Target: a mean nearest-neighbour distance of 2.358 Å for Si (diamond), with a tolerance of 0.001 Å. We vary the pressure and calculate each case with PET-OMat-S in UPET. Any run has to use one of 0, 1, 2 and 3 GPa. Settings in between are not available.

Run one, at 0 GPa: 2.367 Å. So far the result is too high. The physics helps here: pressure usually brings the atoms closer together. Following that, we run 2 GPa and obtain 2.350 Å.

Drawing a line through the last two points puts the target near 1.1 GPa. We take 1 GPa, the closest option, and get 2.358 Å. That meets the target: 1 GPa, with 2.358 Å, after three runs.